The task is to find which of 13 crystals of space group P-6m2 has a density of 6.22 g/cm³, within 0.20 g/cm³. The density is calculated for one candidate at a time, with rev-vdW-DF2 in VASP.

Each candidate appears below with its known mean atomic mass.

```
candidate,mean atomic mass (u)
Tl2SbCl,141.49
TaMo3Te8,124.13
NbReSe4,99.17
WSbF,108.20
Co2SeSO,48.98
TaMo3S8,60.44
VWTe2Se2,107.99
W3MoTe2Se6,114.71
VWMo2S8,56.93
B4SbN3,25.88
TiWTe2Se2,107.47
InB5P3N3,25.32
TaNbS4,67.02
```

For crystals of space group P-6m2, earlier results link mean atomic mass and density. A higher value of one mostly comes with a higher value of the other. The choice of candidates follows this. The search starts with WSbF. The result is 9.98 g/cm³. This result is too high. A crystal with a lower mean atomic mass is therefore next. This is Co2SeSO, with a mean atomic mass of 48.98 u. It gives 6.17 g/cm³. This value is close enough to the target. No further crystal is checked.